Which of 8 crystals that contain yttrium has a band gap of 4.23 eV, within 0.20 eV? We calculate the band gap for one candidate at a time, using PBEsol in the unnamed code. The following table gives the formation energy of every candidate, taken from earlier calculations.

```
candidate          formation energy (eV/atom)
Y2ScAu3O6 (C2/m)                      −2.2558
YNbMo2 (P2/m)                          0.3340
LuYO2F2 (R3m)                         −3.8897
Y2Sc2Ga3N7 (Imm2)                     −1.0818
Y2ScCu3O6 (C2/m)                      −2.4018
YGa3 (Cu3Au type)                     −0.5766
YAlO3 (R32)                           −3.1762
Y3Sc4N7 (R-3m)                        −1.9210
```

The choice was guided by earlier results for crystals that contain yttrium. In that group, those with a higher formation energy mostly have a smaller band gap. We start with YNbMo2. The result is 0.00 eV. This is too low. So we pick a crystal with a lower formation energy: Y2ScAu3O6, with −2.2558 eV/atom. It gives 2.28 eV. The result is below the target. The next candidate should have a lower formation energy. We choose LuYO2F2, at −3.8897 eV/atom. It gives 5.08 eV. Fitting a straight line to the last two results, we expect the target at a formation energy of about −3.3937 eV/atom. The best match left is YAlO3, with −3.1762 eV/atom. This gives 4.14 eV. That matches the target of 4.23 eV within the tolerance. The search ends with this crystal.